# The density of crystals that contain selenium compared with a target value

Among 15 crystals that contain selenium, the question is which has a density of 4.94 g/cm³, within 0.20 g/cm³. To answer it, candidates are calculated in turn with PBE+D3(BJ) in VASP.

For all candidates the mean atomic mass is known beforehand. The table below gives it.

\begin{tabular}{lr}
\hline
candidate & mean atomic mass (u) \\
\hline
ZrWSe2S2 (Pm) & 82.85 \\
Sb4Te2SeS3 (Pm) & 91.74 \\
ZrHf2SiSe8 (Amm2) & 92.34 \\
Ti2Pt3Se10 (P-3m1) & 98.05 \\
Sn2SeS3 (Pmc2\_1) & 68.76 \\
Nb3WTeSe7 (P3m1) & 95.25 \\
TiSeS (R3m) & 52.97 \\
HfPt2Te5Se (P3m1) & 142.85 \\
In8TeSe4S3 (P3m1) & 91.14 \\
PdPtSe2 (C2/m) & 114.86 \\
WSnSe2S2 (Cm) & 87.44 \\
ReW3Se6S2 (Pm) & 106.31 \\
TaReW2Se8 (P-6m2) & 113.88 \\
VSnSe4 (P2/m) & 80.92 \\
CuSe (P4/nmm) & 71.26 \\
\hline
\end{tabular}

Earlier data on crystals that contain selenium show a tendency that helps here. Those with a higher mean atomic mass mostly also have a higher density, and the next candidate is chosen accordingly.

For TaReW2Se8, the first candidate, the calculated density is 9.37 g/cm³.

The value is too high. A lower mean atomic mass should help, so TiSeS (52.97 u) is next. Its result is 4.46 g/cm³.

A linear estimate through the last two results gives a mean atomic mass of about 58.92 u. Next is Sn2SeS3, with 68.76 u, the closest among the remaining candidates. The result is 4.87 g/cm³.

Sn2SeS3 meets the target with 4.87 g/cm³, after three runs.